### The density of NaFe4Sb12 (Im-3) as a function of the biaxial strain in the (001) plane

Using SevenNet with SevenNet-l3i5, runs at several settings were made to find the biaxial strain in the (001) plane at which the density of NaFe4Sb12 (Im-3) is 6.8 g/cm³, within 0.1 g/cm³. Only the settings 0, +1.5, +3 and +4.5 % were available for the runs.

Starting at +3 %, the calculation returns 7.0 g/cm³.

It is known that stretching a crystal usually lowers its density. As the current value was too high, this pointed towards +4.5 %, and that run returned 6.8 g/cm³.

That is within the tolerance, so this run concluded the search.